The question is at which pressure the mean nearest-neighbour distance of ZnH6C2 (P2_1/c) equals 1.185 Å, to within 0.001 Å. It is answered by rVV10 calculations carried out in VASP. Runs are available only at the following settings: 0, 2, 4 and 8 GPa.

Starting at 0 GPa, the result is 1.194 Å. Because pressure usually brings the atoms closer together, and the value obtained so far is too high, the search moves to 4 GPa. This run gives 1.190 Å.

From a linear estimate the target lies at about 9.0 GPa. At 8 GPa, the nearest available setting, the value is 1.186 Å. The result agrees with the target of 1.185 Å within the tolerance. The search is complete after three runs.